We determine the biaxial strain in the (11-20) plane at which the volume per atom of PtRu (WC type) reaches 14.405 Å³ to within 0.040 Å³, using PET-OMat-S calculations performed with UPET. The set of settings at which runs were possible comprises -3, -1.5, 0, +1.5 and +3 % and no others.

An initial calculation at +3 % yields 15.223 Å³. The current value is too high. As stretching a crystal usually gives it more volume, the appropriate next setting is +1.5 %, for which the calculation returned 14.938 Å³. A linear estimate from the last two runs gives about −1.3 %. The nearest setting that can be used is −1.5 %, yielding 14.522 Å³. A linear estimate based on the last two runs places the target near −2.3 %. The closest available setting is −3 %, which yields 14.396 Å³. This falls within the tolerance, and the search is accordingly concluded.